The question is what strain along [001] under uniaxial stress brings the mean nearest-neighbour distance of BaZrN2 (P4/nmm) to 2.263 Å, give or take 0.002 Å. It is settled by r2SCAN+rVV10 calculations in VASP 6.6.1. Calculations are limited to -1.5, 0, +1.5 and +3 %.

The search begins at 0 %, which gives 2.229 Å.

The value so far is too low. Since stretching a crystal usually moves its atoms apart, the next setting is +1.5 %, on the side this points to. It gives 2.246 Å.

On a linear estimate the target lies at about +3.0 %. The nearest setting that can be used is +3 %. It gives 2.262 Å.

This lies close enough to the target of 2.263 Å, and the search stops after three runs.